Finding a chosen ionisation energy in one of the films that contain tellurium

Goal: find among 12 films that contain tellurium one with an ionisation energy of 5.080 eV within 0.050 eV. Candidates are calculated one after another using HSE06@PBE in GPAW. Geometry relaxation was done separately, using PBE. For each candidate, the band gap is already known from earlier calculations. The values are:

```
candidate          crystal structure                    film  band gap (eV)
BeTe(11-20)                 wurtzite                  12.0 Å          2.982
MgZnTe2(11-20)                  P3m1                   4.5 Å          3.515
ZnCdHgTe3(010)                  Imm2                   6.9 Å          1.817
Li2Te(311)              antifluorite                  11.8 Å          2.960
Cd2HgTe3(100)                  I-4m2                   9.4 Å          1.645
SnTe(110)                  rock salt                  13.6 Å          0.781
Na2Ag4Te3(110)                     –  8 Å, Ag at the surface          0.953
Ge5Te4S(010)                      Cm                   4.2 Å          1.235
MgCdTe2(11-20)                   R3m                   4.6 Å          3.048
PbTe(110)                  rock salt                  18.6 Å          1.228
Te5Se(100)                        C2                   5.8 Å          0.418
Mg6Te2SeS3(10-10)               P31m                  12.8 Å          3.333
```

For films that contain tellurium, earlier results link band gap and ionisation energy. A larger band gap mostly means a higher ionisation energy. The next candidate is chosen on that basis.

Starting candidate: MgCdTe2(11-20), with 6.149 eV. The result is above the target. SnTe(110) has a smaller band gap (0.781 eV) and is tried next. It gives 4.630 eV. A straight line through the last two results puts the target at a band gap of about 1.453 eV. Cd2HgTe3(100) comes nearest among those left, at 1.645 eV. It gives 5.609 eV. The two latest results on a straight line point to a band gap near 1.178 eV. Of the remaining crystals, PbTe(110) is closest, with 1.228 eV. It gives 5.050 eV. This is the crystal the search was for. The search ends.